**Screening crystals that contain sulfur for a target density**

The search covers 14 crystals that contain sulfur. Sought: a density of 3.99 g/cm³ within 0.10 g/cm³, calculated with r2SCAN+D3(BJ) in VASP 6.6.1, one candidate per run.

Each candidate's mean atomic mass is already available:

| candidate | structure | mean atomic mass (u) |
|---|---|---|
| W4Se5S3 | P3m1 | 102.20 |
| In4Se3S | P3m1 | 91.03 |
| GaIn3S4 | P3m1 | 67.80 |
| HfSn2Se5S | Cm | 93.65 |
| In2SeS | Pnma | 85.17 |
| VSb2S6 | R3 | 54.09 |
| NbMo3S8 | Pmm2 | 53.10 |
| GaInS2 | R3m | 62.17 |
| GaIn3S4 | Cm | 67.80 |
| In8Te3Se3S2 | Pm | 100.15 |
| NbWSe2S2 | P3m1 | 83.13 |
| Nb4TeSe4S3 | P3m1 | 75.94 |
| HfTiVTe2S4 | Cm | 73.42 |
| TaPt2S6 | C2/m | 84.83 |

Guide for the search: in crystals that contain sulfur, earlier results pair a higher mean atomic mass mostly with a higher density.

1. First run on GaInS2: 4.33 g/cm³.
2. A lower mean atomic mass should lower the result. Candidate VSb2S6 (54.09 u) gives 3.99 g/cm³.

That matches the target within tolerance. The search ends with this crystal.